For AlInO3 (R3), the task is to tune the biaxial strain in the (0001) plane until the density is 5.47 g/cm³ to within 0.01 g/cm³. The calculations were done with MACE-MPA-0 in MACE 0.3.16. The calculations can only be done at -1.5, -1, -0.5 and 0 %. Any answer has to come from that set.

I started at 0 % and got 5.44 g/cm³.

The current value is too low, and stretching a crystal usually lowers its density. That makes -0.5 % the sensible next step. It gave 5.47 g/cm³. This one is inside the tolerance, which ends the search.